# Which pressure gives AlB7N8 (Pmm2) the wanted density

Here is how I found the pressure at which AlB7N8 (Pmm2) has a density of 2.48 g/cm³, to within 0.01 g/cm³. All runs were done with PBE+D3(BJ) in VASP. Bear in mind that the calculations can be set up at 0, 1, 2 and 3 GPa and at no other settings.

My starting point was 0 GPa, and the result there was 2.30 g/cm³.

The value so far was too low, and since pressure raises the density, the next setting had to lie on the side that corrects this. I chose 1 GPa, which gave 2.37 g/cm³.

A straight line through the last two runs reaches the target at about 2.6 GPa, and the nearest setting available is 3 GPa, which gave 2.48 g/cm³.

Since this lies within the tolerance, the search was complete after three runs.